## Finding the strain along [010] under uniaxial stress at which Na2IrO3 (C2/m) reaches a set transverse strain

Question: which strain along [010] under uniaxial stress gives Na2IrO3 (C2/m) a transverse strain of 0.387 %, within 0.070 %? It is answered by runs with PBEsol in the unnamed code. Results can be obtained for -2.4, -1.2, +1.2 and +2.4 %, and for no other settings.

To begin, +2.4 % is tried, giving −0.715 %. Here the value is too low. It is known that a crystal that is stretched in one direction usually shrinks across it, so −1.2 % is chosen next. The run gives 0.362 %. The search therefore ends here, after two runs, with a result close enough to 0.387 %.